Which of these 11 sulfur-doped crystals reaches a change in volume per atom of 2.84 %, to within 0.20 %? Candidates were calculated one by one, PBEsol in VASP.

Each candidate already has a calculated distance to the site's neighbours from earlier work. These are the values:

| candidate | crystal structure | defect | mean distance to neighbours (Å) |
|---|---|---|---|
| Cd3TeSe2 | P2_1 | S-doped, cell of 24 atoms | 2.56 |
| ZrHf3C2N2 | I4/mmm | S-doped, cell of 32 atoms | 2.45 |
| In3AsP2 | I-4m2 | S-doped, cell of 30 atoms | 2.63 |
| LiF | wurtzite | S-doped, cell of 36 atoms | 2.34 |
| Mg3VN3 | Cmcm | S-doped, cell of 28 atoms | 2.18 |
| W2C | P-31m | S-doped, cell of 27 atoms | 2.29 |
| ZnSiN2 | P3m1 | S-doped, +3.6% biaxial strain in the (0001) plane, cell of 36 atoms | 2.10 |
| ScN | rock salt | S-doped, cell of 32 atoms | 2.40 |
| In5AsP4 | R3m | S-doped, cell of 40 atoms | 2.64 |
| Al6P5N | P31m | S-doped, cell of 36 atoms | 2.39 |
| Ti2P | P-62m | S-doped, cell of 27 atoms | 2.58 |

Previous results for sulfur-doped crystals say that a larger distance to the site's neighbours mostly means a smaller change in volume per atom, at least within this group. The search relies on that.

First candidate: S-doped LiF, with a change in volume per atom of 4.92 %. Too high, so next a crystal with a larger distance to the site's neighbours: S-doped Ti2P (2.58 Å), which gives -0.37 %. A straight line through the last two results puts the target at a distance to the site's neighbours of about 2.43 Å. The closest remaining candidate is S-doped ZrHf3C2N2 (2.45 Å), which gives 2.81 %. This crystal meets the target within the tolerance. Total: three runs.